This search asks at which pressure Be (hcp) reaches a product of resistivity and mean free path of 18.82 ×10⁻¹⁶ Ω m², within 0.03 ×10⁻¹⁶ Ω m². VASP 6.6.1 with PBEsol supplies the values. Only the settings 0, 2.5, 5 and 10 GPa are available for a run, and the search stays within them.

The first run, at 0 GPa, gives 19.34 ×10⁻¹⁶ Ω m². The search starts at the end of the available range, but the value there is too high. As a result, every remaining candidate lies on one side, and 2.5 GPa comes next. It yields 19.16 ×10⁻¹⁶ Ω m². A linear estimate from the last two runs puts the target near 7.2 GPa. We run the nearest available setting, 5 GPa, and obtain 18.98 ×10⁻¹⁶ Ω m². The direction is right, the step too small. At 10 GPa, further along, we obtain 18.81 ×10⁻¹⁶ Ω m². This lies within the tolerance, so the search stops after four runs. The runs suggest, by interpolation, that exactly 18.82 ×10⁻¹⁶ Ω m² lies at about 9.71 GPa.